Matching a target maximum zone-centre phonon frequency without LO shift within crystals of space group Pm that contain germanium

Which of 10 crystals of space group Pm that contain germanium has a maximum zone-centre phonon frequency without LO shift of 210 cm⁻¹, within 30 cm⁻¹? Maximum zone-centre phonon frequency without LO shift is calculated one candidate at a time with MACE-MPA-0 in MACE.

Earlier calculations give the volume per atom of each candidate:

```
candidate    volume per atom (Å³)
Pd5Pt3Ge8                    16.6
PdPt3SiGe3                   16.3
Si2GeSnO8                     9.5
Ge3Sn4Pb                     31.3
Ni7IrSi6Ge2                  12.8
WGeO5                        12.0
Zn2CdGeO4                    13.6
PdIr3SiGe3                   15.7
CoNi3Si3Ge                   12.3
ZrSi2GeO8                     9.7
```

In earlier results for crystals of space group Pm that contain germanium, the maximum zone-centre phonon frequency without LO shift is mostly lower when the volume per atom is larger. This is used to pick candidates.

The first candidate, Ni7IrSi6Ge2, gives 387 cm⁻¹. The result is too high, so Pd5Pt3Ge8 follows, its volume per atom larger at 16.6 Å³. Result 215 cm⁻¹. That meets the target. The search ends with this crystal after two runs.